Calculations with PET-MAD-S 1.6 in UPET were used to determine the strain along [110] under uniaxial stress for which GaSb (zinc blende) reaches a transverse strain of -0.360 %, within 0.040 %. The available runs are restricted to -1.5, -0.75, +0.75 and +1.5 %, and intermediate settings were not computed.

The search began at -0.75 %, where the value is 0.163 %. Given that a crystal that is stretched in one direction usually shrinks across it, a value that is too high points toward +0.75 %, and the run there gave -0.205 %. A linear estimate from the last two runs points to about +1.38 %. We used +1.5 %, as near to this as possible, and found -0.379 %. With this the target of -0.360 % is met within the tolerance, and the search is complete.

Taken together, the runs described above are shown in the table below in the sequence in which they were done.

| strain (%) | transverse strain (%) |
|---|---|
| -0.75 | 0.163 |
| 0.75 | -0.205 |
| 1.5 | -0.379 |